# Tuning the density of SrSe (rock salt) by pressure

The density of SrSe (rock salt) is to be brought to 4.925 g/cm³, within 0.030 g/cm³, by choosing the pressure. The calculations use UPET with PET-MAD-S 1.6+D3(BJ). Calculations can be done at 0, 2, 4 and 8 GPa and at no other setting.

The first run, at 0 GPa, gives 4.571 g/cm³. It is known that pressure raises the density. With the current value too low, the search continues at 4 GPa, which yields 4.928 g/cm³.

This is within the tolerance, and the search ends. To reach exactly 4.925 g/cm³, the setting would need to be about 3.97 GPa, as interpolation between runs shows.